# Screening crystals that contain oxygen for a target effective hole mass

The question is which of 9 crystals that contain oxygen has an effective hole mass of 1.585 mₑ, within 0.050 mₑ. The effective hole mass is calculated one candidate at a time with mTASK in VASP 6.6.1. The atomic positions and cell shapes were taken from a prior r2SCAN relaxation. The table below gives the minimum direct gap of each candidate, taken from earlier calculations.

| candidate | structure | minimum direct gap (eV) |
|---|---|---|
| Li2TaBiO6 | R3 | 2.63 |
| LiTaO2 | P6_3/mmc | 2.37 |
| ZrSi2GeO8 | Pm | 2.88 |
| Si2GeSnO8 | Pm | 4.18 |
| VGa3O7 | R3m | 4.29 |
| HfSi2GeO8 | Pm | 3.52 |
| NaTaO2 | P6_3/mmc | 2.38 |
| TiSi2GeO8 | Pm | 2.43 |
| Al2CO | I-42d | 3.43 |

The choice of candidates follows a trend seen in earlier results for crystals that contain oxygen. In these, a larger minimum direct gap usually comes with a larger effective hole mass. The search begins with VGa3O7, which gives an effective hole mass of 2.037 mₑ. The target is lower than this result. A candidate with a smaller minimum direct gap is therefore chosen. HfSi2GeO8, at 3.52 eV, gives 1.580 mₑ. This crystal fulfils the target of 1.585 mₑ. The search is complete.